Finding the thickness of a hydrogen-capped film with (110) faces that gives SiGe (zinc blende) a chosen electron affinity

We want the electron affinity of SiGe (zinc blende) at 3.05 eV, within 0.03 eV. Calculations with WC in GPAW tell us which thickness of a hydrogen-capped film with (110) faces achieves this. The structures come from an earlier relaxation with PBEsol. We treat the settings as a discrete list: 3.9, 5.9, 7.9 and 9.8 Å. A run at any value outside this list is not possible.

At 7.9 Å, our first run yields 3.23 eV. The value lies above the target. A single run gives no direction, so we add a second run at 9.8 Å, which gives 3.32 eV.

The last step goes the wrong way, so we try 3.9 Å, on the other side. It gives 2.71 eV. Between 3.9 Å and 7.9 Å the value crosses the target, so 5.9 Å comes next. It yields 3.07 eV. This is within the tolerance, so the search stops here.